For KNbO3 (cubic perovskite), the strain along [111] under uniaxial stress is sought at which the mean nearest-neighbour distance equals 2.1895 Å to within 0.0009 Å. The runs were made in MACE 0.3.16 with MACE-MPA-0. The runs are limited to -2.4, -1.6, -0.8 and 0 %, and no other settings can be calculated.

A first run was made at 0 %, giving 2.1965 Å. The result so far is too high. Given that stretching a crystal usually moves its atoms apart, the appropriate next setting is -1.6 %, and the value obtained with it is 2.1875 Å. As the target is enclosed by the runs at -1.6 % and 0 %, the setting -0.8 % between them was chosen. It gave 2.1920 Å. With -1.6 %, the closest result of 2.1875 Å is obtained, but it is not within the tolerance. The target of 2.1895 Å is enclosed by the results for the neighbouring settings -1.6 % and -0.8 %. If a straight line is drawn between these two results, the target is reached at about -1.24 %.